The question is which share of Ta replaced by Nb gives TaC (rock salt) a shear modulus of 142 GPa, with a tolerance of 1 GPa. PET-OMAD-S calculations in UPET settle it. Runs are restricted to 0, 25, 50, 75 and 100 %, and the search is confined to these settings.

The search begins at 0 %, with a result of 156 GPa.

The search began at the limit of the available settings, and the result there was too high. With only one direction left open, the next run took 50 % and returned 142 GPa.

That result is within the tolerance, and the search stops after two runs.